## Search for the strain along [11-20] under uniaxial stress that gives Si4SnC5 (R3m) a target mean nearest-neighbour distance

The strain along [11-20] under uniaxial stress is to be found at which Si4SnC5 (R3m) has a mean nearest-neighbour distance of 1.9336 Å, within 0.0004 Å. Calculations are done with GFN1-xTB in tblite. No settings other than -1.5, 0, +1.5 and +3 % are available for runs.

First, +1.5 % is tried, giving 1.9352 Å. The value so far is too high. Since stretching a crystal usually moves its atoms apart, -1.5 % was run next. It gave 1.9279 Å. A run at 0 % follows, between -1.5 % and +1.5 %, whose results enclose the target. It gives 1.9336 Å. The target is reached within the tolerance, and the search is stopped.